**Finding the pressure at which Ti2MoN3 (P-3m1) reaches a target lattice parameter c**

The lattice parameter c of Ti2MoN3 (P-3m1) should come to 7.504 Å, within 0.002 Å. Calculations in SevenNet 0.13.0 with SevenNet-0 show at which pressure this happens. Runs are possible only at 0, 1.5, 3 and 4.5 GPa.

Starting at 0 GPa, the calculation returns 7.537 Å. Because pressure usually shortens the lattice parameters, a value that is too high calls for a step toward 1.5 GPa. That run yields 7.526 Å.

A linear estimate places the target at about 4.5 GPa. Since 4.5 GPa is the nearest available setting, the next run uses it and gives 7.503 Å. With this result inside the tolerance, the search ends. It takes three runs in all.